### Which of the crystals of space group Fm-3m has the wanted minimum direct gap

This search covers 8 crystals of space group Fm-3m. The target is a minimum direct gap of 1.559 eV, within 0.060 eV, and each candidate gets its own PW91 run in ABINIT. All crystal structures had been relaxed with PBE before these calculations. The mean atomic mass of each candidate is already known:

```
candidate  mean atomic mass (u)
Cs2NiF6                    48.7
Na2NiF6                    24.3
Rb2NiF6                    38.2
Ba2ZrPbO6                  66.9
Ba2ZrTiO6                  51.0
K2NiF6                     27.9
Ba2ZrSnO6                  58.1
Ba2YNbO6                   55.2
```

We use a trend from earlier results for crystals of space group Fm-3m: where the mean atomic mass is higher, the minimum direct gap is mostly larger.

We calculate Ba2ZrTiO6 first and get 2.319 eV.

This is too high, so we pick a crystal with a lower mean atomic mass: Rb2NiF6, at 38.2 u. It gives 1.621 eV.

The value is above the target. We move to a lower mean atomic mass and try K2NiF6 (27.9 u), which gives 1.566 eV.

The result meets the target of 1.559 eV, so this is our crystal.